This search sought the strain along [100] under uniaxial stress giving GeSnO4 (Pmn2_1) a uniaxial stress of 3.10 GPa, within 0.70 GPa. All runs used rigid-ion Morse with LAMMPS 22 Jul 2025. Runs were possible only at -2, -1, +1 and +2 %.

At -1 %, the first run gave -3.67 GPa. It is known that more stretching needs more tensile stress. Because the current value was too low, +2 % was chosen next. It gave 6.79 GPa. A linear estimate from the last two runs put the target near +0.9 %. The run at +1 %, the closest setting available, gave 3.50 GPa. That met the target of 3.10 GPa within the tolerance, which closed the search.